At which biaxial strain in the (0001) plane does the density of WSe2 (P6_3/mmc) come to 9.48 g/cm³, within 0.03 g/cm³? To answer this, LDA calculations are run in Quantum ESPRESSO at several settings. The set of settings for which runs can be carried out is fixed to -1.2, 0, +1.2 and +2.4 %.

At -1.2 %, the first calculation gives 9.90 g/cm³. The next setting follows from the fact that stretching a crystal usually lowers its density. Since the value so far is too high, the run is made at 0 %, and the result is 9.72 g/cm³. From the last two runs, a linear estimate puts the target at about +1.6 %. The run is made at +1.2 %, the nearest available setting, and gives 9.55 g/cm³. The last step went the right way but not far enough, so the next run is at +2.4 %, further on. It gives 9.38 g/cm³. The search ends without a setting inside the tolerance. Between +1.2 % and +2.4 %, two adjacent settings, the result passes through 9.48 g/cm³, yet neither run is close enough. The nearer one is +1.2 %, giving 9.55 g/cm³, and a linear estimate puts the target at roughly +1.7 %.